The biaxial strain in the (110) plane required for a chosen strain normal to the plane in Sr2TiO4 (I4/mmm)

The problem is to find the biaxial strain in the (110) plane at which the strain normal to the plane of Sr2TiO4 (I4/mmm) reaches 0.575 %, within 0.100 %. Calculations with PW91 in SIESTA are used to answer it. The search is restricted to the settings at which runs can be performed, namely -2, -1, +1 and +2 %.

At +1 %, the initial run gives -0.581 %.
We know from physics that a crystal that is stretched in a plane usually gets thinner across it. With the present value too low, the appropriate next setting is -1 %, and the calculation there gives 0.634 %.
The result is within the tolerance, so the target of 0.575 % is met and no further runs are needed.